This search covers 11 crystals that contain indium. The target volume per atom is 28.601 Å³, within 0.800 Å³. Candidates are calculated one after the other with r2SCAN in VASP 6.6.1. The candidates, with their known mean atomic mass:

| candidate | structure | mean atomic mass (u) |
|---|---|---|
| AlGa2InP4 | P-4m2 | 50.64 |
| ZnInPTe | R3m | 84.69 |
| Mg3Sc2Al3InO12 | Cm | 26.22 |
| Sr2TaInO6 | I4/m | 56.70 |
| In5As2P3 | C2 | 81.69 |
| InAgSe2 | I-42d | 95.16 |
| ScAl2InAs4 | I4/mmm | 64.18 |
| In6Te | R-3m | 116.65 |
| Al3GaIn2As6 | Cm | 69.15 |
| Ba2InSbO6 | P4/mmm | 60.72 |
| GaIn3Sb4 | Amm2 | 112.65 |

Earlier results for crystals that contain indium show a trend. Those with a higher mean atomic mass mostly have a larger volume per atom. This guides the choice of candidates.

The first candidate, Ba2InSbO6, gives 14.476 Å³. Below the target. Next candidate: GaIn3Sb4, with a higher mean atomic mass of 112.65 u. Result: 33.642 Å³. A straight line through the last two results puts the target at a mean atomic mass of about 98.99 u. Of the candidates left, InAgSe2 comes nearest with 95.16 u, and it gives 28.072 Å³. This is the crystal we were looking for. No further candidate is needed.